Dependence of the lattice parameter a of ZnSe (zinc blende) on share of Se replaced by O

At what share of Se replaced by O does the lattice parameter a of ZnSe (zinc blende) reach 5.38 Å within 0.05 Å? Runs with PBEsol in GPAW settle this. Calculations are available only at 0, 25, 75 and 100 %, so the answer must be chosen from these settings.

A first calculation at 100 % yields 4.55 Å. The opening run, at the outermost setting, returned a value that is too low. The remaining candidates all lie on one side of it, so 75 % follows, with a result of 4.82 Å. A linear estimate places the target at about 23 %. At 25 %, the nearest available setting, the result is 5.36 Å. The target of 5.38 Å is thereby reached within the tolerance, after three runs in total.

The table below lists all runs described above, in the order in which they were performed.

| share replaced (%) | a (Å) |
|---|---|
| 100 | 4.55 |
| 75 | 4.82 |
| 25 | 5.36 |